This memo tracks a search over 11 crystals of space group P3m1. Target elastic constant C11: 270.8 GPa, within 8.0 GPa. Runs use PBE in the unnamed plane-wave code, one crystal at a time.

The candidates and their mean nearest-neighbour distance, as found in earlier calculations, are as follows.

| candidate | mean nearest-neighbour distance (Å) |
|---|---|
| NaCuCl2 | 2.43 |
| AlIn2N3 | 2.03 |
| SiPbC2 | 1.99 |
| AlGa2Sb2As | 2.59 |
| CdZnS2 | 2.41 |
| ScAlP2 | 2.43 |
| Sc3Ga5N8 | 2.00 |
| AlBPN | 1.78 |
| CdHg2Se3 | 2.70 |
| ZnHgO2 | 2.04 |
| AlGa2SbAs2 | 2.52 |

Earlier results for crystals of space group P3m1 show that a larger mean nearest-neighbour distance mostly goes with a lower elastic constant C11. This guides the choice.

First candidate: AlGa2SbAs2. Its elastic constant C11 is 100.0 GPa.

Too low. Next is a crystal with a smaller mean nearest-neighbour distance: AlIn2N3, at 2.03 Å. It gives 235.8 GPa.

By a straight line through the last two results, the target lies near 1.90 Å in mean nearest-neighbour distance. SiPbC2 is closest at 1.99 Å. It gives 267.7 GPa.

This is the crystal in question, and the search is done.